**Which biaxial strain in the (110) plane brings the mean nearest-neighbour distance of KLaSn2O6 (P4/mmm) to a set value?**

Which biaxial strain in the (110) plane gives KLaSn2O6 (P4/mmm) a mean nearest-neighbour distance of 2.192 Å, to within 0.002 Å? Runs with PBE in GPAW settle the question. Only the settings -1, 0, +1 and +2 % are available for runs.

At 0 %, the first calculation yields 2.205 Å. So far the result is too high. We know that stretching a crystal usually moves its atoms apart. This tells us which side to search, and the next run uses -1 %, which gives 2.191 Å. At -1 % the result, 2.191 Å, lies within the tolerance. This takes two runs in total.